The aim is to find which of 8 crystals that contain aluminium has a mean nearest-neighbour distance of 2.79 Å to within 0.04 Å. Candidates are taken one at a time and calculated with MACE-MPA-0 in MACE. We start from the known mean atomic mass of each candidate, listed here.

```
candidate          mean atomic mass (u)
AlGaAsP (Pmc2_1)                   50.7
LaMg2Al3 (P6/mmm)                  44.7
Sc5Al3N8 (P-6m2)                   26.1
YScAlInO6 (R3)                     37.2
Sc2AlInN4 (Pmmm)                   36.0
Y2AlSi2Sn (C2/m)                   63.3
GaAl3N4 (Amm2)                     25.8
ScAlB2N4 (P3m1)                    18.7
```

To choose among the candidates, we relied on a trend seen in earlier results for crystals that contain aluminium: a higher mean atomic mass mostly comes with a larger mean nearest-neighbour distance.

First we calculate ScAlB2N4 and obtain 1.67 Å.

The result is below the target. We therefore pick AlGaAsP, whose mean atomic mass is higher at 50.7 u, and obtain 2.41 Å.

The last result falls short, so we go to Y2AlSi2Sn, where the mean atomic mass is higher (63.3 u). The calculation gives 2.78 Å.

With 2.78 Å, Y2AlSi2Sn is within tolerance, so it is the answer. In total we needed three runs.